Among 8 crystals of space group R-3m that contain nitrogen, the one with an elastic constant C11 of 81 GPa is to be found, to within 6 GPa. The candidates are calculated one at a time in SevenNet with SevenNet-l3i5. The volume per atom of each candidate is known from earlier calculations and is listed in the following table.

```
candidate   volume per atom (Å³)
Nb3N2                      12.70
Ti4AlN5                     9.48
Hf2SiGe3N8                 11.16
TiSnN2                     12.57
AlGa4N5                     9.49
InCd2N                     19.66
Hf2Ga2InN5                 12.55
HfTi4N5                    10.03
```

For crystals of space group R-3m that contain nitrogen, the volume per atom and the elastic constant C11 have mostly moved in opposite directions in earlier results: a larger volume per atom went with a lower elastic constant C11. The next candidate is chosen on this basis.

To begin with, the elastic constant C11 of TiSnN2 is calculated. It is 318 GPa.

The result lies above the target. For this reason InCd2N is taken next, as its volume per atom is larger (19.66 Å³). A value of 81 GPa is obtained.

The crystal that was sought has thus been found.